At which biaxial strain in the (001) plane does the in-plane stress of Ta2Se8I (I422) come to -0.555 GPa, within 0.050 GPa? This is answered by PET-OMat-S calculations carried out in UPET. Runs are restricted to -1.6, -0.8, +0.8 and +1.6 %, and no other settings can be used.

Starting at +0.8 %, the result is 0.244 GPa.
It is known that more stretching needs more tensile stress. With the current value too high, -0.8 % was therefore chosen next, and -0.270 GPa was obtained.
A straight line through the last two runs reaches the target at about -1.69 %. The nearest available setting is -1.6 %, which gives -0.577 GPa.
This is within the tolerance, and the search ends.